**Target volume per atom of BN (zinc blende): scan over biaxial strain in the (001) plane**

This search looked for the biaxial strain in the (001) plane at which BN (zinc blende) had a volume per atom of 5.826 Å³, within 0.007 Å³. All runs used PBE+D3(BJ) in VASP 6.6.1. Calculations were possible only at -0.5, 0, +0.5 and +1 %, so the search was restricted to these settings.

At 0 %, the first calculation gave 5.869 Å³. The next setting followed from physics: stretching a crystal usually gives it more volume. As the value was too high, we ran −0.5 %, which gave 5.823 Å³. This was close enough to the target, and we stopped the search at that point. From interpolation between the runs, the setting for exactly 5.826 Å³ was estimated at about −0.467 %.